This search aims to find which of 14 crystals that contain strontium reaches a mean nearest-neighbour distance of 2.217 Å, to within 0.040 Å. The calculations use PET-OMat-S in UPET, one crystal after another.

The mean atomic mass of all candidates is already available and is shown below.

| candidate | mean atomic mass (u) |
|---|---|
| Sr2TiSnO6 (Pmm2) | 43.8 |
| SrSc2TiO6 (R32) | 32.1 |
| NaSrInHg (P4/nmm) | 106.5 |
| SrCaZrVO6 (F-43m) | 36.6 |
| SrFe2PbO6 (P4/mmm) | 50.3 |
| Sr2NiTeO6 (C2/m) | 45.8 |
| SrPd2As2 (P4/nmm) | 90.1 |
| SrCaTaRuO6 (F-43m) | 50.6 |
| Sr3Hf2O7 (I4/mmm) | 61.0 |
| SrTiZnNi2 (Amm2) | 63.7 |
| LiSrH3 (cubic perovskite) | 19.5 |
| BaSrP4O12 (P2/m) | 30.0 |
| Sr2ZrSnO6 (Fm-3m) | 48.1 |
| Sr2Cd5Pt5 (P-6m2) | 142.7 |

For crystals that contain strontium, previous calculations show that those with a higher mean atomic mass usually also have a larger mean nearest-neighbour distance, and the search makes use of this trend.

First in line is SrFe2PbO6, with a calculated mean nearest-neighbour distance of 2.118 Å. The value lies below the target. A higher mean atomic mass is needed, and Sr3Hf2O7, with 61.0 u, gives 2.199 Å. This result is close enough to the target of 2.217 Å, which makes this crystal the one sought.